The question addressed here is which biaxial strain in the (0001) plane gives Mg6TeSeS4 (P3) a mean nearest-neighbour distance of 2.481 Å, with a tolerance of 0.001 Å. The answer is obtained from PET-OMat-S calculations in UPET. Runs can be carried out at -3.6, -2.4, -1.2 and 0 % only.

At 0 %, the starting point, the calculation returns 2.499 Å. The present value is too high. As stretching a crystal usually moves its atoms apart, the appropriate next setting is -2.4 %. The calculation at this setting gives 2.481 Å. This value agrees with the target of 2.481 Å within the tolerance, so no further run is required.